The question was which of 10 crystals that contain platinum had a transverse speed of sound of 1.412 km/s, within 0.040 km/s. The transverse speed of sound was calculated with PET-OMat-S in UPET, one candidate at a time. For each candidate, the volume per atom was available from previous calculations, as the table shows.

\begin{tabular}{lr}
\hline
candidate & volume per atom (Å³) \\
\hline
Pt2Os (Immm) & 15.101 \\
Al2NiPt (Pmn2\_1) & 13.997 \\
Pt2Sn3 (P6\_3/mmc) & 22.351 \\
ZnIn3Pt2 (R3m) & 21.551 \\
Pd3Pt3Si2Ge (Pm) & 15.003 \\
FeNi2Pt (Pmmm) & 12.398 \\
Ni3Pt5Si3Ge (Pm) & 14.239 \\
AgPt (NiAs type) & 16.413 \\
NiPdPtRu3 (Pmm2) & 13.867 \\
Ag2Au2Pt (P2/c) & 17.218 \\
\hline
\end{tabular}

The selection was guided by earlier results for crystals that contain platinum, in which the transverse speed of sound was mostly lower where the volume per atom was larger.

1. For Pt2Os, the first candidate, the transverse speed of sound was 2.377 km/s.
2. Since the result was too high, the search moved to ZnIn3Pt2, a crystal with a larger volume per atom of 21.551 Å³. Its value was 1.208 km/s.
3. This was too low, so a crystal with a smaller volume per atom was taken next: Ag2Au2Pt, whose volume per atom was 17.218 Å³. It gave 1.424 km/s.

With this, the crystal in question had been found, and the search concluded.